### Search over share of F replaced by Br for a target lattice parameter a of NaF (rock salt)

To find the share of F replaced by Br giving NaF (rock salt) a lattice parameter a of 5.1980 Å (tolerance 0.0600 Å), a series of PET-OMAD-S calculations was run in UPET 0.3.1. Runs are limited to 0, 25, 50, 75 and 100 %.

The search starts at 75 %, with a result of 5.7387 Å. The result exceeds the target. A second run at 50 %, needed to establish the direction, yields 5.4949 Å. A straight line through the last two runs reaches the target at about 20 %. The nearest available setting is 25 %, which gives 5.1618 Å. The deviation from the target is within the tolerance, which ends the search.